Strain along [100] under uniaxial stress required for a target uniaxial stress in PtIrO4 (Cmmm)

Search over strain along [100] under uniaxial stress for PtIrO4 (Cmmm). Goal: uniaxial stress -7.73 GPa ± 0.70 GPa. Each run uses PBE in VASP. Runs are available only at -2, -1, +1 and +2 %.

The search begins at -1 %, with a result of -3.88 GPa. More stretching needs more tensile stress. With the value too high, the next run uses -2 % and gives -8.10 GPa. The target was -7.73 GPa. This result is within tolerance, and the search stops here.